# Finding the biaxial strain in the (010) plane at which AlCo (C2/m) reaches a target in-plane stress

We want the biaxial strain in the (010) plane at which AlCo (C2/m) has an in-plane stress of 5.368 GPa. A tolerance of 0.600 GPa is allowed. The runs use PBE in VASP. Runs are possible only at -2, -1, +1 and +2 %.

The search begins at +1 %, where the value is 2.818 GPa. So far the value is too low. Physics helps here: more stretching needs more tensile stress. The next run therefore uses +2 % and gives 5.293 GPa. That is close enough to 5.368 GPa. We stop here.